This section records a search for the pressure that brings the lattice parameter a of NiPt3Si3Ge (Pm) to 5.464 Å, with a tolerance of 0.006 Å. All runs use PBE in VASP. Calculations are available only at the following settings: 0, 4, 8, 12 and 16 GPa.

Starting at 0 GPa, the result is 5.590 Å. As the result to date is too high, and because pressure usually shortens the lattice parameters, the search moves to 4 GPa. This gives 5.549 Å. A linear estimate from the last two runs puts the target at about 12.3 GPa. The closest setting available is 12 GPa, and it gives 5.478 Å. The last step went the right way but not far enough, so the next run is at 16 GPa. It gives 5.447 Å. The search ends without a suitable setting. The target of 5.464 Å lies between the results for the adjacent settings 12 GPa and 16 GPa, yet both fall outside the tolerance. The closer of the two is 12 GPa, with 5.478 Å. A straight line between them reaches the target at roughly 13.8 GPa.